# A search over the biaxial strain in its plane for a desired band gap in W2MoSe2S4 (single layer)

The aim is to determine the biaxial strain in its plane at which the band gap of W2MoSe2S4 (single layer) reaches 1.624 eV to within 0.040 eV. The question is addressed through calculations with PBEsol in GPAW 26.7.0. Runs were possible at 0, +1, +2 and +4 % only, and the discussion below is confined to these settings.

At +2 %, the initial calculation yields a value of 1.417 eV. The result is too low. Since one run alone does not indicate the direction in which to proceed, a further calculation follows at 0 %, which yields 1.760 eV. A straight line through the last two results reaches the target at about +0.8 %. The nearest available setting is +1 %, which gives 1.648 eV. With this result, the target of 1.624 eV is met within the tolerance, and the search concludes after three runs.